# Finding the share of Ti replaced by C that gives TiO2 (P6_222) a chosen density

The aim is to find the share of Ti replaced by C at which TiO2 (P6_222) has a density of 2.708 g/cm³, within 0.040 g/cm³. The runs use PBE in ABINIT. Calculations are available only at 0, 33.3, 66.7 and 100 %.

At 33.3 %, the first result is 2.452 g/cm³. The value is too low. With only one run, the direction is unclear. A run at 66.7 % gives 2.680 g/cm³. The value is within the tolerance of the target, so the search stopped.